We want to find, among 11 films that contain oxygen, one whose electron affinity is 4.6 eV to within 0.2 eV. Each candidate is calculated in turn with PBE in VASP. Below is the band gap of every candidate as obtained in earlier calculations.

| candidate | crystal structure | film | band gap (eV) |
|---|---|---|---|
| La2WO6(11-20) | R-3 | 9.6 Å | 3.0 |
| AlGaWO6(100) | P-42_1m | 9.2 Å | 1.4 |
| LaLuO3(001) | Pnma | 11.6 Å | 3.1 |
| MgHf2O5(010) | Cmcm | 10.3 Å | 3.5 |
| TiSiO4(100) | Cmmm | 9.5 Å | 0.7 |
| BaCO3(11-20) | R3m | 8.1 Å | 3.8 |
| ZnGeO3(11-20) | R-3 | 5.0 Å | 1.9 |
| KLaPdO3(100) | C2/m | 6.5 Å | 0.4 |
| Y2O3(010) | Pbcn | 8.7 Å | 2.7 |
| YScO3(100) | Pnma | 11.5 Å | 3.4 |
| LiAlO2(001) | P4_12_12 | 7.9 Å | 3.7 |

For films that contain oxygen, earlier results suggest that the band gap and the electron affinity mostly move in opposite directions, so those with a larger band gap tend to have a smaller electron affinity. This guides the choice.

A first calculation for TiSiO4(100) gives an electron affinity of 6.8 eV. The target lies below this value. The next crystal should have a larger band gap, and ZnGeO3(11-20), at 1.9 eV, is chosen. Its result is 5.2 eV. Drawing a straight line through the two latest results suggests a band gap of roughly 2.4 eV. The closest remaining crystal is Y2O3(010), at 2.7 eV, which yields 2.6 eV. The search ends here without a match. Going by the results so far and the rule that guided the search, the crystal we are after should have a band gap between 1.9 eV and 2.7 eV, but none of the candidates we have not yet tried falls in that range. The closest result came from ZnGeO3(11-20), at 5.2 eV.